## Band gap of CdGeP2 (I-42d) as a function of biaxial strain in the (001) plane

The target is a band gap of 1.140 eV for CdGeP2 (I-42d), with a tolerance of 0.008 eV. The setting varied is biaxial strain in the (001) plane, and each point is calculated with SCAN+rVV10 in VASP 6.6.1. Only -1, -0.5, 0, +0.5 and +1 % can be used as settings for the runs.

A first calculation at 0 % returns 1.180 eV.

The result is above the target. A run at +1 % shows which way to move, giving 1.103 eV.

A straight line through the last two runs reaches the target at about +0.52 %. The nearest available setting is +0.5 %, which gives 1.141 eV.

The tolerance is met, and the search concludes.